Which of 11 crystals of space group P-6m2 had a mean nearest-neighbour distance of 3.12 Å, within 0.04 Å? To find out, we calculated the mean nearest-neighbour distance of one candidate at a time, using PBEsol in VASP.

Before starting, we collected the known mean atomic mass of each candidate in a table.

```
candidate	mean atomic mass (u)
Sr2TlAsCl2	87.57
NiAuPd2Ge2	102.29
Co2NiIr	92.19
V4P2O	40.24
Zn3Pd	75.64
Al2CdSnO6	38.11
VAg2PbO4	67.23
Ti2AlAs3	57.91
BaY2Zr	101.59
Hf2NbMoN4	75.23
Rb3Ag3Bi2	124.75
```

From earlier results we knew that, for crystals of space group P-6m2, the mean nearest-neighbour distance mostly rose with the mean atomic mass. So when we needed a larger mean nearest-neighbour distance, we looked at candidates with a higher mean atomic mass.

We started with VAg2PbO4. Its mean nearest-neighbour distance was 2.08 Å. This was too low, so next we chose a crystal with a higher mean atomic mass: Rb3Ag3Bi2, whose mean atomic mass is 124.75 u. It gave 3.12 Å. Its result fell within the tolerance of the target, and we ended the search after two runs.